Find which of 11 crystals of space group Pmm2 that contain germanium has a bulk modulus within 5 GPa of 133 GPa. Each candidate is calculated in turn, using PET-OMat-S in UPET 0.3.1. Earlier calculations give the volume per atom of each candidate, listed below.

| candidate | volume per atom (Å³) |
|---|---|
| TiTaSiGe | 16.1 |
| Ti2W2Si3Ge | 15.0 |
| Sr2Cu2SiGe | 23.3 |
| IrMoSiGe | 14.3 |
| ZrHf5Ni3Pt3Ge6 | 18.2 |
| La2Pt2SiGe | 22.9 |
| Nb3V3GeSn | 16.5 |
| Ni3Cu2AgGe2 | 12.9 |
| GeSnPbC | 24.5 |
| NiPtSiGe | 14.2 |
| ZrNbSiGe | 17.7 |

In earlier results for crystals of space group Pmm2 that contain germanium, the volume per atom and bulk modulus mostly move in opposite directions, a larger volume per atom going with a lower bulk modulus. This shapes the choice.

The first candidate is La2Pt2SiGe. Its bulk modulus comes out at 99 GPa. Below target, so the next candidate has a smaller volume per atom. This is ZrNbSiGe, at 17.7 Å³, giving 131 GPa. This crystal therefore meets the requirement, which ends the search.